Calculations with PBEsol in VASP 6.6.1 seek the strain along [001] under uniaxial stress at which the volume per atom of Ru2SiGe (P2_1) equals 13.56 Å³, within 0.01 Å³. The possible settings are -0.8, 0, +0.8 and +1.6 %. Values between them were not calculated.

The search starts at -0.8 %. This gives 13.47 Å³. The last result was too low. In general, stretching a crystal usually gives it more volume. This led to 0 % as the next setting, with a result of 13.50 Å³. The last two runs define a straight line. It meets the target at about +1.60 %. The next run is at +1.6 %, the nearest setting. The result is 13.56 Å³. The target is reached at +1.6 %, with 13.56 Å³.